## Volume per atom of AgS2N (Imm2) as a function of pressure

The aim is to set the pressure so that AgS2N (Imm2) reaches a volume per atom of 16.9 Å³, to within 0.2 Å³. Calculations with PBE+D3(BJ) in VASP are used for this. Runs are only possible at 0, 2, 4 and 8 GPa.

A first calculation at 0 GPa gives 17.5 Å³.

The current value is too high. It is known that pressure lowers the volume per atom. This points towards 4 GPa, which gives 15.7 Å³.

On a straight line through the last two results, the target lies at about 1.3 GPa. At 2 GPa, the nearest available setting, we get 16.4 Å³.

No setting meets the target. The settings 0 GPa and 2 GPa are neighbours, and 16.9 Å³ falls between their results. Both miss the tolerance. The nearer is 2 GPa, with 16.4 Å³. Linear interpolation puts the target at roughly 1.1 GPa.

The table below lists every run described above, in the order in which they were made.

```
pressure (GPa),volume per atom (Å³)
0,17.5
4,15.7
2,16.4
```